**Search for the share of S replaced by Se at which ZnCd4S5 (Cm) reaches a given longitudinal speed of sound**

The search looks for the share of S replaced by Se that brings the longitudinal speed of sound of ZnCd4S5 (Cm) to 3.677 km/s within 0.030 km/s, using PET-OMAD-S calculations in UPET. Only the settings 0, 20, 60, 80 and 100 % are available for runs.

Starting at 0 %, the result is 4.305 km/s. The value from the first run, made at an end of the range, is too high. The settings left all lie on one side. The next run uses 20 % and yields 4.151 km/s. From a straight line through the last two results, the target lies near 82 %. At 80 %, the closest available setting, the result is 3.763 km/s. A straight line through the last two runs reaches the target at about 93 %. The nearest available setting, 100 %, gives 3.673 km/s. That is close enough to 3.677 km/s, and no further runs are made.